Target: a volume per atom of 9.916 Å³ for ScAl3O6 (Cm), within 0.010 Å³. Setting varied: biaxial strain in the (100) plane. Method: rigid-ion Morse in LAMMPS. Values are available at -0.5, 0, +0.5 and +1 %. Other settings have no entries.

The search begins at 0 %, with a result of 9.822 Å³. So far the result is too low. We know that stretching a crystal usually gives it more volume. This points to +0.5 %, which gives 9.918 Å³. The result is within the tolerance, so no further run is needed. By interpolation between the runs, the value 9.916 Å³ lies at about +0.490 %.